Which of 14 crystals of space group P-6m2 that contain nitrogen has a minimum direct gap of 1.4 eV, to within 0.1 eV? We calculate the minimum direct gap one candidate at a time with PBE in VASP. The volume per atom of each candidate is known from previous calculations and is given in the table.

| candidate | volume per atom (Å³) |
|---|---|
| Sc3InN4 | 14.0 |
| LuBe2N2Cl | 11.5 |
| HfAlN2F | 11.7 |
| YAlN2 | 14.2 |
| ScGa3N4 | 12.0 |
| Be2GaN2Cl | 10.1 |
| Al3InN4 | 11.6 |
| La2HfS2N2 | 20.4 |
| Y5GaN6 | 16.5 |
| AlBN2 | 10.2 |
| Sc5GaN6 | 13.2 |
| WN2 | 9.7 |
| HfInN2F | 14.3 |
| Y2ZrS2N2 | 18.9 |

The choice is guided by a trend seen in earlier results for crystals of space group P-6m2 that contain nitrogen: a larger volume per atom mostly means a smaller minimum direct gap. The first candidate is La2HfS2N2, and its minimum direct gap comes out as 0.2 eV. We need a higher value, so we choose HfInN2F with its smaller volume per atom of 14.3 Å³. It gives 0.6 eV. Too low, so we pick a smaller volume per atom. For Be2GaN2Cl, with 10.1 Å³, we get 1.2 eV. The result is below the target. Next is WN2, with a smaller volume per atom of 9.7 Å³, which gives 1.4 eV. This crystal is the one we were looking for.